# The density of crystals that contain tellurium and the search for a target value

Among 11 crystals that contain tellurium, the aim was to find one with a density of 3.71 g/cm³, within 0.20 g/cm³. Each candidate was calculated separately with r2SCAN+D3(BJ) in the unnamed plane-wave code. Before the search began, the mean atomic mass of each candidate was known. It is given below.

| candidate | structure | mean atomic mass (u) |
|---|---|---|
| Zn2Cd4TeS5 | P3m1 | 72.36 |
| P2Te3 | C2/m | 88.95 |
| ReTe2 | Pnma | 147.14 |
| Pt4Te5S3 | P3m1 | 126.21 |
| Te2C | Pnma | 89.07 |
| BiSbTe3 | Cm | 142.71 |
| AsTeS2 | P1 | 66.66 |
| BiSbTe2S | R3m | 123.60 |
| Sb4Te3S3 | P2/m | 96.60 |
| ZrTe2 | R-3m | 115.47 |
| Zn3Te2Se | P3m1 | 88.39 |

Among crystals that contain tellurium, a higher mean atomic mass had mostly come with a higher density in earlier results, so this trend was followed when picking candidates.

The search began with Zn2Cd4TeS5. Its density came out as 4.91 g/cm³. The value was too high. The next candidate therefore had a lower mean atomic mass: AsTeS2, with 66.66 u, which gave 3.77 g/cm³. This was the crystal that was being looked for, so the search ended.